## Crystals that contain magnesium: locating a crystal with a chosen band gap

We search 10 crystals that contain magnesium for a band gap of 3.100 eV. The tolerance is 0.200 eV. Candidates are calculated one after the other with HSE06 in VASP 6.6.1. The crystal structures were relaxed with PBE beforehand.

Below, each candidate appears with its known mean atomic mass.

```
candidate           mean atomic mass (u)
La2MgTiO6 (R-3)                     44.6
Mg2SiO4 (I4/mmm)                    20.1
MgZnO2 (R-3m)                       30.4
Mg3SeS2 (P-3m1)                     36.0
MgMnS2 (C2/m)                       35.8
MgSnAs2 (I-42d)                     73.2
Mg4SiGe3N8 (P1)                     28.5
Mg3Sn3Se2S4 (P2/m)                  59.6
SrMgBr4 (P4/mmm)                    71.9
MgCr4Te8 (R-3m)                     96.4
```

This trend holds for crystals that contain magnesium in earlier results: a higher mean atomic mass mostly means a smaller band gap. It guides the next choice.

1. We start with Mg3SeS2. It gives 2.863 eV.
2. Since this is too low, a crystal with a lower mean atomic mass is taken next: MgZnO2, with a mean atomic mass of 30.4 u, which gives 4.136 eV.
3. Linear estimate: a mean atomic mass of about 35.0 u. Nearest remaining candidate: MgMnS2, at 35.8 u. Result: 3.036 eV.

The tolerance is met. The search is complete after three runs.